Target: a minimum direct gap of 2.84 eV, within 0.04 eV. Candidates: 8 crystals that contain palladium. Method: r2SCAN in GPAW, one calculation at a time. From earlier calculations, the mean nearest-neighbour distance is known for every candidate. It is listed below.

| candidate | structure | mean nearest-neighbour distance (Å) |
|---|---|---|
| Cs2PdCl6 | Fm-3m | 2.63 |
| Cs2PdI6 | Fm-3m | 3.02 |
| Li2PdBr4 | P4/mmm | 2.63 |
| Cs2PdBr6 | Fm-3m | 2.79 |
| CsRbPdBr5Cl | Imm2 | 2.74 |
| Cs2PdF6 | Fm-3m | 2.21 |
| K2PdBr4 | P4/mmm | 2.73 |
| BaPdTe | I4_1md | 2.99 |

Earlier data on crystals that contain palladium help here. Those with a larger mean nearest-neighbour distance tend to have a smaller minimum direct gap. So the mean nearest-neighbour distance points to the next candidate.

Start with K2PdBr4. Result: 1.42 eV. The last result is too low. So a crystal with a smaller mean nearest-neighbour distance is next: Cs2PdF6, with 2.21 Å. It gives 2.83 eV. This is the crystal that was sought.